Goal: the biaxial strain in the (001) plane at which the band gap of GaN (zinc blende) reaches 1.353 eV, within 0.010 eV. Calculations use PBE in PySCF. The available settings are -0.75, 0, +0.75 and +1.5 %. No others can be run.

At 0 %, the first calculation gives 1.530 eV. The value lies above the target. A second run at -0.75 % should show the direction. It gives 1.553 eV. The last step went the wrong way. The next run is at +0.75 %, on the other side. It gives 1.437 eV. The last two points on a straight line give about +1.84 % for the target. The run goes to +1.5 %, the nearest option, and gives 1.347 eV. This is close enough. The search is complete after four runs.